This memo sets out a search for the biaxial strain in the (10-10) plane giving Sc (hcp) a minimum optical phonon frequency of 119.7 cm⁻¹ within 0.5 cm⁻¹, using r2SCAN calculations in the unnamed plane-wave code. Calculations can only be run at the following settings: 0, +0.75, +1.5 and +2.25 %.

A first calculation at 0 % yields 128.7 cm⁻¹. Because the first setting was at the edge of the range and its value was too high, the remaining settings all lie in one direction. +1.5 % follows and returns 122.6 cm⁻¹.

On a linear estimate the target lies at roughly +2.21 %, so the next run was at +2.25 %. It gives 119.6 cm⁻¹. The value falls within tolerance, which concludes the search after three runs.